Selecting one of the crystals of three elements by its bulk modulus

Our task is to find, among 12 crystals of three elements, a crystal whose bulk modulus equals 91.8 GPa within 8.0 GPa. Calculations with PET-MAD-S 1.6 in UPET are carried out for one candidate at a time.

Earlier calculations provide the volume per atom for every candidate. These values are collected below.

```
candidate	volume per atom (Å³)
Sb2Te2S (P2_1/m)	32.05
NbMoO4 (Pmn2_1)	11.39
Zr3HfN4 (C2/m)	12.03
Hf3Nb5C8 (Amm2)	11.62
CaP2C (R-3m)	26.77
Hf4TiC5 (C2/m)	12.08
Ba3NiO4 (I4/mmm)	17.29
CdAg2Sn (P2_1/m)	20.09
HfTiN2 (P-3m1)	10.60
LuAlIn2 (P4/mmm)	21.64
In6AsP5 (C222)	26.16
AlW3C2 (P6_3/mmc)	12.36
```

Since earlier results for crystals of three elements show that a larger volume per atom mostly accompanies a lower bulk modulus, we let the volume per atom guide the choice.

1. Starting with NbMoO4, we obtain 223.4 GPa.
2. The value lies above the target, which points to a crystal with a larger volume per atom. For LuAlIn2, with 21.64 Å³, the result is 64.9 GPa.
3. From a linear estimate based on the last two results, the target should lie at a volume per atom of about 19.90 Å³. The nearest candidate left is CdAg2Sn (20.09 Å³), which gives 70.5 GPa.
4. A linear estimate from the last two results places the target near a volume per atom of 14.19 Å³. The closest remaining candidate is AlW3C2, with 12.36 Å³. It yields 244.1 GPa.
5. Assuming a straight-line relation between the last two results, we arrive at a volume per atom of about 19.14 Å³. Taking Ba3NiO4, at 17.29 Å³ the nearest remaining, we find 90.5 GPa.

The value is within the tolerance of the target, and this crystal is the one sought.